The target is a minimum direct gap of 0.861 eV for SiGe (P-6m2), with a tolerance of 0.008 eV. The biaxial strain in the (10-10) plane is varied, and each setting is calculated with HSE06 in PySCF. Relaxation of the structures was done earlier, with PBE. Only the values -1.5, -1, -0.5 and 0 % can be sampled in the calculations.

The starting point is 0 %. It gives 1.014 eV. Run one used the outermost setting, and the value came out too high. The remaining settings are all on one side. The search moved to −0.5 %. This run gave 0.967 eV. A straight line through the last two runs reaches the target at about −1.63 %. The nearest available setting is −1.5 %, which gives 0.856 eV. This meets the target of 0.861 eV within the tolerance. The search ends.